Problem: at which biaxial strain in the (100) plane does the mean nearest-neighbour distance of LaLuTa2O8 (C2) reach 1.9752 Å, within 0.0002 Å? We answer this with calculations using PBEsol in GPAW 26.7.0. The allowed settings are -3.6, -2.4, -1.2 and 0 %, and no others.

We begin at -3.6 %. The result is 1.9657 Å. Physics helps here: stretching a crystal usually moves its atoms apart. The current value is too low. So we move to -1.2 %. Its result is 1.9746 Å.

We are closer, but still short of the target. We push on to 0 % and get 1.9757 Å. The results for -1.2 % and 0 % lie on either side of 1.9752 Å. These two settings are neighbours. Neither is within the tolerance. We therefore keep 0 %, whose result is 1.9757 Å. The target would be reached at about -0.5 % on a straight line between them.